Which of 9 crystals that contain carbon has an elastic constant C33 of 489.88 GPa, within 6.00 GPa? To answer this, we calculate the elastic constant C33 with r2SCAN in the unnamed code, one candidate at a time.

The following table shows the formation energy of the candidates, as found in earlier calculations.

| candidate | structure | formation energy (eV/atom) |
|---|---|---|
| Ti2MoCN2 | I4/mmm | -1.245 |
| TiVMoC2 | R3m | -0.596 |
| TaVWC2 | R3m | -0.449 |
| TaNbC | P3m1 | -0.678 |
| ZrVWC2 | R3m | -0.468 |
| Ta2NbC3 | I4/mmm | -0.731 |
| Mo2SiC | P-6m2 | -0.101 |
| TiNb2C3 | P-3m1 | -0.831 |
| HfTiCO | P4/mmm | -1.809 |

Earlier results for crystals that contain carbon show that those with a higher formation energy mostly have a lower elastic constant C33, and this guides the choice of candidates. First we calculate ZrVWC2 and obtain 462.54 GPa. Below the target: a lower formation energy is needed, and TiVMoC2, at -0.596 eV/atom, gives 463.72 GPa. That is too low, so the next candidate should have a lower formation energy: Ta2NbC3, at -0.731 eV/atom. It gives 734.87 GPa. A straight line through the last two results puts the target at a formation energy of about -0.609 eV/atom. Of the remaining candidates, TaNbC comes nearest, with -0.678 eV/atom, and gives 490.68 GPa. This crystal therefore meets the target, and the search stops after four runs.